Screening crystals that contain aluminium for a given density

The density of 13 crystals that contain aluminium is calculated one candidate after another with PET-OMat-S+D3(BJ) in UPET, until one is within 0.10 g/cm³ of 2.99 g/cm³.

For all candidates the mean atomic mass is known in advance. The values are:

\begin{tabular}{lrr}
\hline
candidate & structure & mean atomic mass (u) \\
\hline
LiAlO2 & I-42d & 16.5 \\
AlPO4 & P3\_121 & 20.3 \\
ZnAl2S4 & spinel & 35.4 \\
YAlSe3 & Imma & 70.6 \\
YAl2InN4 & P2/m & 39.2 \\
Al2GaP3 & Cm & 36.1 \\
AlGaIn2S6 & P-6m2 & 51.9 \\
Al4C3 & R-3m & 20.6 \\
Al3In5Sb4As2P2 & Cm & 84.6 \\
Al2In3SbP4 & Cm & 64.4 \\
AlB3P2N2 & Imm2 & 18.7 \\
ScAlGaN3 & Imm2 & 30.6 \\
Al4SbAs2P & P-42m & 51.3 \\
\hline
\end{tabular}

For crystals that contain aluminium, earlier results indicate that the density is mostly higher when the mean atomic mass is higher. This rule guided the next choice.

The first candidate is ZnAl2S4, with a density of 3.32 g/cm³.

Since the value is too high, the next candidate should have a lower mean atomic mass. ScAlGaN3 (30.6 u) is chosen and gives 5.22 g/cm³.

The value for ScAlGaN3 is further from the target than expected from its mean atomic mass, which shows that mean atomic mass is not all that counts. Because the result is too high, LiAlO2 is calculated next, as its mean atomic mass of 16.5 u is lower. It gives 2.73 g/cm³.

From the last two results, a linear estimate gives roughly 18.0 u for the mean atomic mass. The candidate left that comes nearest is AlB3P2N2 (18.7 u). It gives 2.25 g/cm³.

The result for AlB3P2N2 moved away from the target, against the rule of thumb. The mean atomic mass therefore does not determine the result alone. Because the result is too low, Al4C3 is calculated next, as its mean atomic mass of 20.6 u is higher. It gives 3.00 g/cm³.

Since the result agrees with 2.99 g/cm³, this crystal is the one that was looked for.